Calculations with r2SCAN (VASP) were run on one candidate after the other to find which of 12 crystals of space group P2/m that contain nitrogen has an effective electron mass of 0.35 mₑ, with a tolerance of 0.01 mₑ. Structural relaxation had been carried out separately with PBEsol, prior to the calculations reported here.

For reference, the table below lists the band gap of all candidates, taken from earlier calculations.

| candidate | band gap (eV) |
|---|---|
| Sc3GaIn2N6 | 1.8 |
| Sc2AlInN4 | 1.8 |
| ScAlN2 | 1.1 |
| YSc2AlN4 | 0.7 |
| Y2ScInN4 | 1.2 |
| YAl2GaN4 | 1.3 |
| Sc5InN6 | 0.9 |
| Ga5InN6 | 0.5 |
| Sc3Ga2InN6 | 1.7 |
| Li4LaNbN4 | 1.2 |
| Y5InN6 | 1.1 |
| Sc2InBN4 | 0.7 |

In earlier results for crystals of space group P2/m that contain nitrogen, a larger band gap usually came with a larger effective electron mass. Candidates were selected with this in mind. Calculation starts with Y2ScInN4, which gives 0.32 mₑ. Since the value is below the target, the next choice is YAl2GaN4, whose band gap is larger at 1.3 eV. The result is 0.28 mₑ. This step, to YAl2GaN4, took the result away from the target despite the rule of thumb, and the band gap is therefore not all that matters. Since the value falls short, a candidate with a larger band gap comes next. That is Sc3Ga2InN6 (1.7 eV), which gives 0.35 mₑ. The search thus ends with this crystal, which meets the target within the tolerance.